Among 12 crystals that contain aluminium, the task is to find a crystal whose longitudinal speed of sound is 3.7 km/s to within 0.1 km/s. The longitudinal speed of sound is calculated with SevenNet-0, in SevenNet, candidate by candidate. The mean nearest-neighbour distance of each candidate, from earlier calculations, is listed below.

```
candidate      structure  mean nearest-neighbour distance (Å)
AlGa2InSb4          Pmm2                                2.724
La2LuAlO6             Pm                                2.033
AlGa3Te2Se2S2         P1                                2.406
AlIn5Sb6              Cm                                2.816
Al3NiAg             P3m1                                2.495
YbYAl2O6           P-3m1                                1.931
AlGaIn2Se6            Cm                                2.553
AlGa3In6P10           C2                                2.482
Al3CoNiRu           P4mm                                2.509
Al3Cu5              P2/m                                2.566
Y2Sc4AlIn3N10         C2                                2.224
Al4GeO8             C2/m                                1.812
```

For crystals that contain aluminium, earlier data link a larger mean nearest-neighbour distance to a lower longitudinal speed of sound in most cases, and this steers the selection.

1. First comes Y2Sc4AlIn3N10. Its longitudinal speed of sound is 6.9 km/s.
2. As the value is above the target, AlGa2InSb4 is chosen next for its larger mean nearest-neighbour distance of 2.724 Å. It yields 3.5 km/s.
3. As the value is below the target, Al3Cu5 is chosen next for its smaller mean nearest-neighbour distance of 2.566 Å. It yields 5.2 km/s.

Search closed without a match. On the results so far and the rule guiding the search, the wanted crystal should have a mean nearest-neighbour distance between 2.566 Å and 2.724 Å, but none of the untried candidates falls within that range. The nearest result was that of AlGa2InSb4, at 3.5 km/s.